**A chosen effective electron mass sought among crystals that contain magnesium**

Among 10 crystals that contain magnesium, one with an effective electron mass of 0.57 mₑ within 0.02 mₑ is sought. PBE calculations in VASP, one candidate at a time. Known band gaps of the candidates, taken from earlier calculations, are listed below.

| candidate | structure | band gap (eV) |
|---|---|---|
| Mg4PdO6 | R-3c | 1.97 |
| Mg2Zn5CdTe8 | R3m | 0.91 |
| Mg2ZnCd3Se5S | P3m1 | 0.89 |
| Mg7ZnO8 | P2/m | 3.61 |
| MgZn3HgSe5 | R3m | 0.31 |
| Mg6Te2SeS3 | P3m1 | 1.39 |
| MgScHfIn5O12 | C2 | 1.57 |
| LiMgAlF6 | P-31c | 7.57 |
| MgCdGe2O6 | R3 | 2.28 |
| MgZnCd2Se4 | Pc | 1.03 |

The search is guided by earlier results for crystals that contain magnesium: where the band gap is larger, the effective electron mass is mostly larger as well. Candidate 1 is Mg7ZnO8, with an effective electron mass of 0.34 mₑ. Since the target is undershot, the next candidate is LiMgAlF6, whose band gap is larger at 7.57 eV, and it returns 0.57 mₑ. Match found after two runs: this crystal meets 0.57 mₑ within tolerance.